### A search among crystals of four elements for a given maximum atomic spin moment

The task is to find, among 13 crystals of four elements, one with a maximum atomic spin moment of 3.337 μB ± 0.100 μB. Candidates are calculated one by one with PBE in CP2K 2026.2. The geometries come from an earlier relaxation with PBEsol.

Earlier calculations provide the density of states near the Fermi level of every candidate. The table shows them.

| candidate | DOS within 0.2 eV of the Fermi level (states/eV per atom) |
|---|---|
| RuSnPb2O6 (I4/m) | 0.4 |
| BaMoB2O6 (R-3) | 0.8 |
| FeNiPdRh (Pmmm) | 0.7 |
| MnAgPtSn (F-43m) | 0.4 |
| SrMgMn2O5 (Pmmm) | 0.1 |
| Ca3TiAs2C (P-6m2) | 1.0 |
| LaScNiO4 (I4mm) | 0.3 |
| SrRu2SnO6 (Fm-3m) | 1.1 |
| La2ZrNiO6 (P4/mmm) | 0.2 |
| Nb3Co3SiGe2 (P-62m) | 0.7 |
| SrRu2PbO6 (I-42m) | 1.1 |
| In2FeCu4W (R-3m) | 1.4 |
| KVTl2F6 (Fm-3m) | 0.7 |

The candidates are crystals of four elements. In earlier results for such crystals, a higher density of states near the Fermi level mostly went with a smaller maximum atomic spin moment. This rule guides the search. The first candidate is SrRu2SnO6. Its maximum atomic spin moment comes out at 0.000 μB. The value is too low. So the next pick is La2ZrNiO6, whose density of states near the Fermi level is lower, at 0.2 states/eV per atom. It gives 0.945 μB. That is too low. The next candidate has a lower density of states near the Fermi level. It is SrMgMn2O5, at 0.1 states/eV per atom, and it gives 3.275 μB. This is the crystal sought. The search took three runs.